Finding the biaxial strain in the (110) plane at which ZrSnSe4 (I-4) reaches a target band gap

To answer at which biaxial strain in the (110) plane the band gap of ZrSnSe4 (I-4) reaches 0.73 eV within 0.01 eV, runs with RPBE in GPAW are carried out. Prior to the calculations reported here, each structure was relaxed with PBEsol. Only the settings 0, +1.5, +3 and +4.5 % were available for the runs.

With 0 % as the first setting, the result is 0.85 eV. A value that is too high at an end of the range leaves just one direction to go. So the search moves to +1.5 %. This run gives 0.83 eV. Since the last step did not go far enough, +3 % comes next, giving 0.81 eV. Still short of the target after a step in the right direction, the search goes on to +4.5 %. The result is 0.73 eV. Since this result is close enough to the target of 0.73 eV, the search ends.